# How I found the biaxial strain in its plane for a chosen minimum direct gap in MoSe2 (single layer)

To find the biaxial strain in its plane that brings the minimum direct gap of MoSe2 (single layer) to 1.644 eV (within 0.010 eV), I ran a series of PW91 calculations in FLEUR MaX-R8.1. The structures were relaxed beforehand with PBEsol, not with the method used for these values. The only settings I can do runs at are -1, -0.5, 0, +0.5 and +1 %.

I started at 0 % and got 1.583 eV.

That is too low, and one run doesn't tell me which way to go, so I made a second run at +1 %. It gives 1.479 eV.

The straight line through the last two results hits the target around -0.59 %. The closest setting is -0.5 %, and that gives 1.637 eV.

That falls inside the tolerance, and the search took three runs in total.